# The density of ThOs2B2 (Fddd) as a function of the biaxial strain in the (010) plane

The target is a density of 13.531 g/cm³ for ThOs2B2 (Fddd), with a tolerance of 0.010 g/cm³. The setting to be varied is the biaxial strain in the (010) plane. All runs use SevenNet-l3i5 in SevenNet 0.13.0. Calculations are available only at the following settings: 0, +0.5, +1 and +1.5 %.

The first run, at +1 %, gives 13.599 g/cm³. The current value is too high. We recall that stretching a crystal usually lowers its density. This points to +1.5 % as the next setting, and the calculation gives 13.528 g/cm³. That value falls within the tolerance, and the search stops here. By interpolation, the setting for exactly 13.531 g/cm³ is about +1.479 %.